## Tuning the density of La2YAl3O9 (Cmmm) by biaxial strain in the (001) plane

Calculations with MACE-MPA-0, carried out in MACE 0.3.16, are used to find the biaxial strain in the (001) plane at which La2YAl3O9 (Cmmm) has a density of 5.985 g/cm³, to within 0.010 g/cm³. At settings other than -1.6, -0.8, 0, +0.8 and +1.6 %, no runs could be done.

A first run is made at 0 %. It gives 6.050 g/cm³. The current result is too high, and stretching a crystal usually lowers its density. This fixes the side on which the next setting is chosen. At +0.8 % the calculation gives 5.990 g/cm³. This lies within the tolerance, and the search ends after two runs.